### Finding the strain along a shortest lattice vector under uniaxial stress at which NaSbTeSe (single layer) reaches a given minimum direct gap

We want to find the strain along a shortest lattice vector under uniaxial stress that brings the minimum direct gap of NaSbTeSe (single layer) to 0.42 eV, with a tolerance of 0.01 eV, using r2SCAN+D3(BJ) calculations in GPAW 26.7.0. The calculations were done on structures relaxed beforehand with a separate method, PBEsol. In this exercise the calculations can be carried out only at the settings -1.2, 0, +1.2 and +2.4 %, so the answer must be chosen from among these values.

Our first run is made at 0 %, and it gives 0.32 eV.
We are below the target and do not yet know the direction to move in, so we calculate at -1.2 % as well and get 0.29 eV.
That step made things worse, so the next setting, +1.2 %, lies on the other side. It gives 0.37 eV.
A straight line through the last two runs reaches the target at about +2.7 %. The nearest available setting is +2.4 %, and it gives 0.42 eV.
The result is within the tolerance of the target, so we stop here, having made four runs.